### Adjustment of biaxial strain in the (0001) plane toward a set strain normal to the plane for TaNb2N3 (P-6m2)

The target was a strain normal to the plane of −0.63 % for TaNb2N3 (P-6m2), within 0.10 %, reached by varying the biaxial strain in the (0001) plane. The calculations used PET-OMat-S in UPET. Runs were possible only at -3, -1.5, +1.5 and +3 %.

The first run, at −3 %, gave 1.36 %. The last value came out too high. As a crystal that is stretched in a plane usually gets thinner across it, the appropriate side was clear, and +1.5 % produced −0.56 %. The tolerance was met at this point, and the search for −0.63 % was complete.